**Searching among crystals of space group I-4m2 for a crystal with a chosen minimum direct gap**

Calculations at the HSE06 level in VASP are used here to find, one by one, which of 14 crystals of space group I-4m2 has a minimum direct gap of 4.086 eV, within 0.100 eV. The crystal structures used here had been relaxed beforehand with r2SCAN.

The table gives the known mean atomic mass of every candidate.

| candidate | mean atomic mass (u) |
|---|---|
| LaTaSiGeO8 | 45.7 |
| AlGa2Sb3 | 88.6 |
| AlIn2As2P | 72.9 |
| MgHg4Te5 | 146.5 |
| Ga2InSb2As | 95.5 |
| MgHg4Se5 | 122.2 |
| MgHg4S5 | 98.7 |
| AlIn4As5 | 86.1 |
| B3Sb2As | 58.5 |
| AlIn4Sb5 | 109.5 |
| Si4Ge | 37.0 |
| ZrTiO4 | 33.8 |
| AlIn4P5 | 64.1 |
| Ga2InAsP2 | 65.2 |

For crystals of space group I-4m2, earlier results indicate that minimum direct gap mostly falls where mean atomic mass is higher. The search uses this to pick candidates. The first candidate is MgHg4S5, with a minimum direct gap of 0.978 eV. Too low. Next is ZrTiO4, whose mean atomic mass of 33.8 u is lower, with a result of 4.062 eV. This crystal is the one that was looked for, and the search ends here.